Using r2SCAN in VASP 6.6.1, we look for the thickness of a film with (11-20) faces at which SrHfB2C2 (P-3m1) has a mean nearest-neighbour distance of 1.9599 Å, give or take 0.0008 Å. Only the settings 4.4, 5.9, 7.4 and 8.9 Å can be used for runs.

The first run, at 5.9 Å, gives 1.9690 Å. This is above the target, and one run does not show which way to go, so a second run is made at 8.9 Å. It gives 1.9765 Å. Since the last step went the wrong way, we switch to 4.4 Å and get 1.9597 Å. Since this is close enough to 1.9599 Å, within the tolerance, no further runs are needed. The search took three runs in total.

The runs from this workflow are gathered in the table below, in the order of execution.

```
thickness (Å)  mean nearest-neighbour distance (Å)
5.9                                         1.9690
8.9                                         1.9765
4.4                                         1.9597
```